# Searching crystals of two elements for a wanted Young's modulus

The task is to find a crystal with a Young's modulus of 73.80 GPa among 15 crystals of two elements. A result within 10.00 GPa counts. We run PET-MAD-S 1.6+D3(BJ) in UPET, one candidate at a time.

From earlier calculations, we have the following values of volume per atom.

| candidate | structure | volume per atom (Å³) |
|---|---|---|
| Sb2Se3 | R-3m | 27.1 |
| TiS3 | P2_1/m | 18.4 |
| RbN3 | P4/mmm | 19.1 |
| CaCl2 | CdI2 type | 27.6 |
| ZrO2 | P4_2/nmc | 11.2 |
| ZnSe | zinc blende | 22.3 |
| CdSe | zinc blende | 28.4 |
| Sb2Te3 | Pnma | 33.5 |
| TiSe5 | Cmcm | 24.2 |
| GeC | zinc blende | 11.8 |
| ZrS3 | P2_1/m | 20.8 |
| Ge3N4 | Fd-3m | 9.8 |
| SnS2 | CdI2 type | 22.9 |
| As2Te3 | R-3m | 28.3 |
| InSe | P-6m2 | 29.3 |

We can use a trend seen in crystals of two elements. Those with a larger volume per atom mostly have a lower Young's modulus.

1. The first candidate is As2Te3. Its Young's modulus comes out at 51.45 GPa.
2. With the result below the target, the search moved to Sb2Se3, whose volume per atom is smaller at 27.1 Å³, and obtained 55.61 GPa.
3. To bring the value up, the next candidate has a smaller volume per atom: TiSe5 (24.2 Å³). The result is 35.38 GPa.
4. With TiSe5, we got further from the target, not closer. The rule of thumb failed here. Other factors matter besides the volume per atom. The search continues. Since the value is too low, a crystal with a smaller volume per atom is chosen next. This is ZnSe, with 22.3 Å³, and it gives 78.91 GPa.

This crystal meets the target, 73.80 GPa, and we stop after four runs.